# Locating a prescribed electron affinity within a set of films that contain aluminium

The question is which of 13 films that contain aluminium has an electron affinity of 5.183 eV, to within 0.070 eV. Candidates are calculated one after the other with PBEsol in VASP.

The table below lists the mean nearest-neighbour distance for each candidate. These values come from earlier calculations.

```
candidate          crystal structure                    film  mean nearest-neighbour distance (Å)
InAlN2(010)                   Pmc2_1                  17.3 Å                                 1.95
Al2InSb3(11-20)                 P3m1                   6.7 Å                                 2.69
Al2In3P5(11-20)                  R3m                   6.1 Å                                 2.43
Al3In2AsP4(11-20)                R3m                   4.0 Å                                 2.35
GaAlAs2(11-20)                     –  8 Å, As at the surface                                 2.44
AlInP2(11-20)                   P3m1                   6.0 Å                                 2.39
AlAgO2(11-20)                   R-3m                   4.3 Å                                 1.87
AlGaInAs3(010)                  Imm2                   6.2 Å                                 2.49
Al2CO(11-20)                     R3m                   8.1 Å                                 1.87
Al2AsP(010)                   Pmc2_1                  20.4 Å                                 2.39
AlCoO3(0001)                     R-3                   4.3 Å                                 1.76
LaAlTe3(100)                   I-4m2                   8.8 Å                                 2.74
AlB2N3(11-20)                   P3m1                   6.9 Å                                 1.56
```

The choice among candidates rests on a trend seen earlier for films that contain aluminium. There, a larger electron affinity mostly accompanies a larger mean nearest-neighbour distance. The search starts with AlGaInAs3(010), which gives 4.854 eV. The result is below the target. Moving to a larger mean nearest-neighbour distance leads to Al2InSb3(11-20), whose mean nearest-neighbour distance is 2.69 Å. The calculation gives 4.815 eV. Contrary to the expected trend, Al2InSb3(11-20) takes the value further from the target. This shows that the mean nearest-neighbour distance is not the only factor. The search continues. Since the result is too low, a candidate with a larger mean nearest-neighbour distance is chosen. LaAlTe3(100) has a mean nearest-neighbour distance of 2.74 Å and gives 5.142 eV. This is the crystal that was looked for. No further candidate needs to be examined.